At which strain along [001] under uniaxial stress does the volume per atom of TiN (rock salt) come to 9.520 Å³, within 0.020 Å³? This is found out here by a series of calculations with MEAM, carried out in LAMMPS. It should be kept in mind that runs are possible at -3, -1.5, 0, +1.5 and +3 % and at no other settings.

First, the calculation is run at +3 %, giving 9.734 Å³. The result obtained so far is too high. This can be corrected by using the fact that stretching a crystal usually gives it more volume. On that basis +1.5 % is chosen, giving 9.627 Å³.

A straight line through the last two runs reaches the target at about 0.0 %. The nearest setting available is 0 %, where 9.521 Å³ is obtained. The difference from the target, 9.520 Å³, is now within the tolerance, so the search can be ended.